Runs with PBEsol in the unnamed plane-wave code are used to pin down the strain along [0001] under uniaxial stress at which the mean nearest-neighbour distance of TaMo2N3 (P-6m2) equals 2.185 Å, to within 0.001 Å. Only -2, -1, 0, +1 and +2 % are on offer as run settings.

First run at +1 %: 2.179 Å.

Because stretching a crystal usually moves its atoms apart, and the current value is too low, +2 % is the setting to try next. It gives 2.185 Å. This meets the target of 2.185 Å to within the tolerance, and the search ends.